## Screening crystals of space group I-42m for a given minimum direct gap

Which of 9 crystals of space group I-42m has a minimum direct gap of 2.227 eV, within 0.100 eV? The minimum direct gap is calculated for one candidate at a time, with PBEsol in VASP.

The formation energy of every candidate is known from earlier calculations. It is listed in the following table.

```json
[
  {"candidate": "Y2ZrPbO6", "formation energy (eV/atom)": -2.7968},
  {"candidate": "LuYAl2O6", "formation energy (eV/atom)": -3.4221},
  {"candidate": "GaInTl2Se4", "formation energy (eV/atom)": -0.5107},
  {"candidate": "ZrHf2TiO8", "formation energy (eV/atom)": -3.4924},
  {"candidate": "ZnCu2SiTe4", "formation energy (eV/atom)": -0.1386},
  {"candidate": "Mg2AlCuSe4", "formation energy (eV/atom)": -0.8945},
  {"candidate": "ZrGe3O8", "formation energy (eV/atom)": -2.0745},
  {"candidate": "SrMgTi2O6", "formation energy (eV/atom)": -3.0613},
  {"candidate": "BaSrZr2O6", "formation energy (eV/atom)": -3.3933}
]
```

Earlier results for crystals of space group I-42m show that those with a higher formation energy mostly have a smaller minimum direct gap. This trend guided the choice of candidates. First, BaSrZr2O6 is tried. It gives a minimum direct gap of 3.524 eV. The result is too high. The next crystal, Y2ZrPbO6, has a higher formation energy of −2.7968 eV/atom. It yields 2.308 eV. This is the crystal that was looked for. No further crystals were checked.